Among 15 crystals that contain gallium, one with a band gap of 1.479 eV within 0.100 eV is sought. Each candidate is calculated separately using revPBE in SIESTA. The following table gives the formation energy of every candidate. These values come from earlier calculations.

```
candidate            structure  formation energy (eV/atom)
Al3Ga2Sb2As3               R3m                     −0.3207
GaIn2As2P                 Imm2                     −0.2902
AlGa5As6                    Cm                     −0.3886
ScGaO3        cubic perovskite                     −1.4860
GaIn2As2N                 Imm2                     −0.0522
LuGa3O6                     R3                     −2.0429
GaPN2O                      Cm                     −0.7358
GaInSe3                    R3c                     −0.4529
AlGa5Bi6                    Cm                      0.0017
YScGaN3                   I4mm                     −1.1674
ScGaN2                    P3m1                     −1.0955
Al6GaP7                    R3m                     −0.6192
GaAlN2                    P3m1                     −0.9284
ScGa2Ru                Heusler                     −0.4808
ScGaN2                    R-3m                     −0.9738
```

The choice was guided by earlier results for crystals that contain gallium, in which a higher formation energy mostly comes with a smaller band gap.

The first candidate is Al3Ga2Sb2As3, with a band gap of 0.000 eV. Too low a value calls for a lower formation energy. The next candidate, ScGaN2 (R-3m) with −0.9738 eV/atom, gives 1.519 eV. With this result the search is complete: this crystal is the one required.